# The shear modulus of crystals that contain boron and the selection of a candidate

Calculations with PBE in Quantum ESPRESSO 7.5 are used, one candidate at a time, to find which of 13 crystals that contain boron has a shear modulus of 120 GPa to within 8 GPa.

Listed in the following table is the volume per atom of each candidate, as obtained in earlier calculations.

```
candidate         volume per atom (Å³)
AlB2PN2 (P3m1)                     9.6
Al3BAs4 (P-43m)                   21.0
Al3BN4 (P-43m)                     9.4
B6Sb3AsP2 (P31m)                  15.3
LiBF4 (P-43m)                     10.4
InB3N4 (P-43m)                     8.1
B2PN (P-4m2)                       8.8
AlBAs2 (P-4m2)                    18.6
AlBN2 (P-4m2)                      8.2
B2PN (P3m1)                        8.8
MgB2 (P6/mmm)                      9.6
B4PN3 (Cm)                         7.3
B3PN2 (I-4m2)                      7.7
```

The choice of the next candidate draws on earlier results for crystals that contain boron: there, a larger volume per atom mostly accompanies a lower shear modulus.

The first candidate is B6Sb3AsP2, with a shear modulus of 106 GPa.

The result is too low, so the next candidate should have a smaller volume per atom: AlB2PN2, at 9.6 Å³, which gives 127 GPa.

Here the tolerance is met, and this crystal is the one that was looked for.